The question addressed here is which biaxial strain in the (010) plane gives TaNb5C2N4 (C2/m) a mean nearest-neighbour distance of 2.181 Å, with a tolerance of 0.001 Å. The answer is obtained from PET-OMAD-S calculations in UPET 0.3.1. Calculations are available only at the following settings: -1.6, -0.8, 0, +0.8 and +1.6 %.

The search begins at -1.6 %, where the result is 2.156 Å.
The present value is too low. As stretching a crystal usually moves its atoms apart, the appropriate next setting is -0.8 %. The calculation at this setting gives 2.164 Å.
Fitting a straight line to the two most recent runs gives an estimate of about +0.90 %. The nearest setting that can be used is +0.8 %, where the result is 2.179 Å.
The direction of the last step was correct, though the target was not yet reached. A run at +1.6 %, further along, yields 2.185 Å.
For the neighbouring settings +0.8 % and +1.6 %, the calculated values enclose the target of 2.181 Å. Neither is within the tolerance, so the search closes without a result. The closest value, 2.179 Å, belongs to +0.8 %, and a linear estimate places the target near +1.07 %.